Crystals that contain arsenic selected by formation energy

Which of 13 crystals that contain arsenic has a formation energy of −1.648 eV/atom, to within 0.070 eV/atom? The formation energy is obtained candidate by candidate from PBE+U calculations in VASP 6.6.1. Already known for all candidates is the mean atomic mass, shown in the table below.

```
candidate             mean atomic mass (u)
Gd2Mn12As3P4 (P-6)                      63
CoPbAsO5 (C2/m)                         53
MnCuAs2O7 (C2)                          35
Eu4Rh7As6 (Im-3m)                      105
K2NiAs2O7 (P2_12_12)                    33
Eu2Pt6As3 (I4_1/amd)                   154
RbVAs2O8 (R-3)                          35
Y2CoAsO7 (Imma)                         39
Fe2HgAs4O14 (P-1)                       40
LiCrAs2O7 (C2)                          29
LiCoAsO4 (Pnma)                         29
Mn3SnAs4O16 (Pm)                        35
Ca2CrAs2O9 (P2_1/m)                     30
```

For crystals that contain arsenic, previous results show a higher formation energy in most cases where the mean atomic mass is higher. This relation directs the search.

1. The search begins with Gd2Mn12As3P4, whose formation energy comes out as −0.542 eV/atom.
2. Since the result is too high, LiCrAs2O7 is chosen next for its lower mean atomic mass (29 u). Its calculation yields −1.974 eV/atom.
3. A result below the target calls for a crystal with a higher mean atomic mass. The next candidate, CoPbAsO5 (53 u), gives −1.441 eV/atom.
4. A straight line through the last two results places the target at a mean atomic mass of about 44 u. Of the remaining candidates, Fe2HgAs4O14 comes closest (40 u) and gives −1.579 eV/atom.

The result matches the target of −1.648 eV/atom within the tolerance, so this is the crystal that was looked for.